Which crystal should we pick? The candidates are 10 crystals that contain strontium. The goal is a density of 7.531 g/cm³, within 0.200 g/cm³. We compute the density of each candidate separately, with r2SCAN in VASP.

The mean atomic mass needs no new calculation. Here are the known values for all candidates.

```
candidate               mean atomic mass (u)
SrGeTeS6 (P-31c)                       53.36
SrCa2P2O8 (R-3m)                       27.52
Sr2CaBi2 (P-3m1)                      126.66
SrPtS2O (Cmcm)                         72.56
NaSrHg2 (Heusler)                     127.95
BaSr3Sn2O8 (Cm)                        54.69
SrAs2C (R-3m)                          62.37
Sr2Ti2P2OF2 (I4/mmm)                   42.99
SrCaTi2O6 (Fm-3m)                      31.94
BaSr2Hf4PbO12 (P4/mmm)                 71.29
```

Among crystals that contain strontium, a higher mean atomic mass mostly goes with a higher density. This guides our choice.

Our first calculation is for SrGeTeS6. It gives 3.552 g/cm³. To bring the value up, the next candidate has a higher mean atomic mass: NaSrHg2 (127.95 u). The result is 7.498 g/cm³. We have found the crystal we were looking for. The search is over.